The target is an electron affinity of 2.206 eV, with a tolerance of 0.100 eV. We compute candidates from 10 films with (100) faces one after the other, using PBE in GPAW 26.7.0.

For each candidate, the band gap is known from earlier calculations. The table lists these values.

```json
[
  {"candidate": "BaSrZr2O6(100)", "crystal structure": "I-42m", "film": "11.8 Å", "band gap (eV)": 3.5},
  {"candidate": "GaInTeSe(100)", "crystal structure": "C2", "film": "8.4 Å", "band gap (eV)": 0.9},
  {"candidate": "In4SeS5(100)", "crystal structure": "C2", "film": "4.9 Å", "band gap (eV)": 0.8},
  {"candidate": "Si3Ge2Sn(100)", "crystal structure": "Imm2", "film": "8.1 Å, H-capped", "band gap (eV)": 0.9},
  {"candidate": "TiSnPb2O6(100)", "crystal structure": "I4/m", "film": "5.7 Å", "band gap (eV)": 2.5},
  {"candidate": "Al2GaP3(100)", "crystal structure": "I-4m2", "film": "7.7 Å", "band gap (eV)": 1.4},
  {"candidate": "GeSe2(100)", "crystal structure": "Fdd2", "film": "12.7 Å", "band gap (eV)": 1.2},
  {"candidate": "AlGa2Sb2As(100)", "crystal structure": "Imm2", "film": "8.6 Å", "band gap (eV)": 0.5},
  {"candidate": "CsNa2BO3(100)", "crystal structure": "–", "film": "9 Å, O at the surface", "band gap (eV)": 1.7},
  {"candidate": "VPO4(100)", "crystal structure": "I-4", "film": "10.5 Å", "band gap (eV)": 0.5}
]
```

Among films with (100) faces, a larger band gap has mostly gone together with a smaller electron affinity in earlier results, and the search makes use of this.

Candidate one is Si3Ge2Sn(100), which yields 3.613 eV. Since the result is too high, we go to a larger band gap: CsNa2BO3(100), at 1.7 eV, gives 2.294 eV. This crystal is the one the search looks for, and the search ends after two runs.